This part of the data set asks which of 13 crystals of space group P4/mmm has a volume per atom of 13.389 Å³, within 0.400 Å³. The volume per atom is calculated for one candidate at a time with r2SCAN-L in VASP.

The table below lists the mean atomic mass of each candidate, which was known before the search began.

```
candidate	mean atomic mass (u)
Ti2InW	98.6
Al3Cu2Rh	51.8
ZrTiN2	41.8
Al3Ni2Rh	50.2
Ti3AlCu2	49.6
AlCu2Mo3	73.7
NiPt	126.9
Ti2NiW	84.6
In2Ru	110.2
Ta2VMo3	116.8
In2Pd	112.0
CaMnO2	31.8
FePt	125.5
```

Earlier results for crystals of space group P4/mmm show that those with a higher mean atomic mass mostly have a larger volume per atom. This guides the choice of candidates.

The search begins with AlCu2Mo3, which gives 14.252 Å³. Too high, so the next choice is Al3Cu2Rh, whose mean atomic mass is lower (51.8 u). The result is 13.148 Å³. This is the crystal that was looked for, found after two runs.